The task: among 12 crystals of space group I-4, find one with a minimum optical phonon frequency of 47 cm⁻¹, give or take 5 cm⁻¹. Each candidate is calculated separately with PBE, using VASP. We already know the mean atomic mass of every candidate, as listed below.

\begin{tabular}{lr}
\hline
candidate & mean atomic mass (u) \\
\hline
MgZnCd2S4 & 55 \\
MgZnCd2Se4 & 79 \\
ZrHfSi2O8 & 38 \\
LiMnAsO4 & 29 \\
Ga2CdTe4 & 109 \\
Si9C & 26 \\
Zn4TeSe2S & 72 \\
ZnIn2Se4 & 87 \\
LiGeBO4 & 22 \\
ZrSi5N8 & 25 \\
MgZnCd2Te4 & 103 \\
BeCdSi2P4 & 38 \\
\hline
\end{tabular}

To choose the next candidate, we use a trend from earlier results for crystals of space group I-4: where the mean atomic mass is higher, the minimum optical phonon frequency is mostly lower.

As a first try we take Zn4TeSe2S. The calculated minimum optical phonon frequency is 66 cm⁻¹. That's above the target. Next is MgZnCd2Se4, whose mean atomic mass is higher at 79 u, and it gives 50 cm⁻¹. So this crystal is the one we were looking for.